# The volume per atom of crystals of two elements: looking for a target value

The target is a volume per atom of 14.8 Å³, within 0.7 Å³, among 12 crystals of two elements. Calculations with PBE in VASP 6.6.1 were done for one candidate at a time. The table below gives the mean atomic mass of every candidate, which was known beforehand.

| candidate | mean atomic mass (u) |
|---|---|
| BaO (rock salt) | 76.66 |
| Al2In3 (R-3m) | 79.68 |
| In3P (R-3m) | 93.86 |
| Zr3Cd2 (P4/mmm) | 99.70 |
| RbBr2 (P4/mmm) | 81.76 |
| LiCl (Pm-3n) | 21.20 |
| Cu4Sn (Pm-3m) | 74.58 |
| OsBi3 (Cu3Au type) | 204.29 |
| B3I2 (P4mm) | 57.25 |
| SiO2 (P4_32_12) | 20.03 |
| Mg3O2 (R32) | 20.98 |
| Mg2Si3 (C2/m) | 26.57 |

Among crystals of two elements, previous results show that the volume per atom is mostly larger where the mean atomic mass is higher, so the choice was guided by the mean atomic mass.

First, Al2In3 was calculated, and the result is 24.0 Å³.

As this is too high, a crystal with a lower mean atomic mass was needed, and SiO2, at 20.03 u, gives 15.3 Å³.

Since this is within the tolerance, the search ended here with the crystal that was being looked for, having needed two runs.